**Finding a crystal with a required effective electron mass among crystals that contain antimony**

Here we search 10 crystals that contain antimony for one with an effective electron mass of 0.247 mₑ, accepting a deviation of 0.020 mₑ. The calculations, made one candidate at a time, use PBE in GPAW 26.7.0. All structures had been relaxed beforehand, using PBEsol. Earlier calculations have already given the minimum direct gap of every candidate. These values are collected in the following table.

```
candidate    structure  minimum direct gap (eV)
BaSb2O6          P-31m                      3.3
Ga8SbAs6P         Pmm2                      0.4
Ga3SbAsP            Cm                      0.5
AlGaInSb3           Cm                      0.4
PbSb2O6          P-31m                      2.4
Al2In3SbAs4         Cm                      0.3
Ca2SbCl           P3m1                      1.5
Sb3Se4Br          C2/m                      0.8
AlGa2SbAs2      Pmn2_1                      0.6
ScAl2InSb4        Pmm2                      0.9
```

Within crystals that contain antimony, earlier results show that the effective electron mass is mostly larger when the minimum direct gap is larger. This observation guides the choice that follows.

The first candidate is Ca2SbCl, with a calculated effective electron mass of 0.351 mₑ.

Because this is too high, the next run is for ScAl2InSb4, a crystal with a smaller minimum direct gap (0.9 eV). It yields 0.607 mₑ.

The result for ScAl2InSb4 has moved away from the target, contrary to the rule of thumb. This shows that the minimum direct gap is not the only factor that matters. Since the value is too high, the next candidate should have a smaller minimum direct gap. We take Al2In3SbAs4 (0.3 eV) and find 0.032 mₑ.

Assuming a straight line through the two most recent points, the target should correspond to a minimum direct gap of about 0.5 eV. We therefore calculate Ga3SbAsP, whose minimum direct gap of 0.5 eV is closest, and obtain 0.044 mₑ.

This is too low, so we next choose a crystal with a larger minimum direct gap: Sb3Se4Br, whose minimum direct gap is 0.8 eV. It gives 0.250 mₑ.

This crystal meets the target within the tolerance, which concludes the search.